Screening single layers for a target electron affinity

Goal: find one of 10 single layers with an electron affinity of 4.25 eV, within 0.10 eV. Candidates are calculated one by one with r2SCAN in VASP. Before these calculations, all structures had been relaxed with PBEsol. The following table gives the known band gap of the candidates. All values are from earlier calculations.

```
candidate,band gap (eV)
CaMg2I6,4.2
ZrHfS4,1.4
Bi2Te2Se,1.2
Mo3Te2Se4,1.5
Ti2SeS3,0.7
AlClO,6.8
PbSe,1.6
Sb2PICl2,1.2
MoTe2,1.3
InSb2Se4Br,1.5
```

Among single layers, a larger band gap mostly goes with a smaller electron affinity. Earlier results show this, and the search uses it.

The search begins with PbSe, which gives 2.92 eV. Too low. We pick a candidate with a smaller band gap, Bi2Te2Se (1.2 eV). The result is 4.43 eV. Too high. We pick a candidate with a larger band gap, InSb2Se4Br (1.5 eV). The result is 4.31 eV. This crystal meets the target of 4.25 eV. The search ends here.